The task is to find the pressure at which CuPd (CsCl type) has a mean nearest-neighbour distance of 2.5521 Å, to within 0.0020 Å. The mean nearest-neighbour distance is calculated with PBEsol in Quantum ESPRESSO. Runs are possible at 0, 3, 6 and 12 GPa and at no other setting.

Starting at 0 GPa, we obtain 2.5644 Å. It is known that pressure usually brings the atoms closer together. Since the value so far is too high, this points the search toward 6 GPa, and that setting gives 2.5395 Å.

A linear estimate based on the last two runs gives about 3.0 GPa. Running at the nearest setting, 3 GPa, yields 2.5514 Å. No more runs are needed, since this result is within the tolerance of the target.